Finding a target band gap among crystals that contain gallium

Which of 14 crystals that contain gallium has a band gap of 2.0 eV, within 0.2 eV? The band gap is calculated with HSE06@PBE in GPAW, one candidate at a time. The crystal structures were relaxed beforehand with PBEsol, a different method from the one used for the values here.

Before the search begins, the mean atomic mass is already available for every candidate, as shown below.

| candidate | structure | mean atomic mass (u) |
|---|---|---|
| Al3GaSb4 | P3m1 | 79.7 |
| Al4Ga3InO12 | R3 | 31.2 |
| GaIn3C6N12 | R3 | 29.7 |
| Al5GaAs6 | Pm | 54.5 |
| Zn2Al3GaO8 | R-3m | 29.2 |
| Ga3InB2P6 | P3m1 | 44.3 |
| AlGa7SbAs5P2 | Pm | 67.1 |
| Al2Ga2GeO8 | C2/m | 30.3 |
| Ga3AlN4 | P-43m | 36.5 |
| Al2Ga2CO4 | Cc | 29.9 |
| Al2GaSb2P | Cm | 66.4 |
| AlGa2N3 | I-4m2 | 34.7 |
| Ga3AlN4 | Cm | 36.5 |
| TaNbGa2O8 | I-42d | 45.1 |

For crystals that contain gallium, previous results suggest a simple guide: where the mean atomic mass is higher, the band gap is mostly smaller. The candidates are picked with this in mind.

The first calculation, for Al2Ga2CO4, gives a band gap of 4.6 eV.

Because this is too high, we try Al5GaAs6, which has a higher mean atomic mass (54.5 u), and obtain 2.1 eV.

The search ends with Al5GaAs6, whose value of 2.1 eV meets the target of 2.0 eV. It took two runs.